Which of 8 crystals with the half-Heusler structure has a longitudinal speed of sound of 5.6 km/s, within 0.1 km/s? The candidates are calculated one by one with PET-MAD-S 1.6+D3(BJ) in UPET. Values of the mean nearest-neighbour distance, known from earlier calculations, are tabulated below for all candidates.

| candidate | mean nearest-neighbour distance (Å) |
|---|---|
| TaRuP | 2.5216 |
| TaRuAs | 2.5583 |
| HfPtSi | 2.6159 |
| TaRuBi | 2.6918 |
| HfNF | 2.2189 |
| HfPtGe | 2.6396 |
| ZrPtGe | 2.6610 |
| LiHgP | 2.6240 |

Earlier results for crystals with the half-Heusler structure show that those with a larger mean nearest-neighbour distance mostly have a lower longitudinal speed of sound. This guides the choice of candidates. The first candidate is ZrPtGe, whose longitudinal speed of sound comes out as 4.7 km/s. With the value too low, TaRuP is chosen next for its smaller mean nearest-neighbour distance of 2.5216 Å. Its result is 5.6 km/s. The result matches the target of 5.6 km/s, so this is the crystal that was looked for.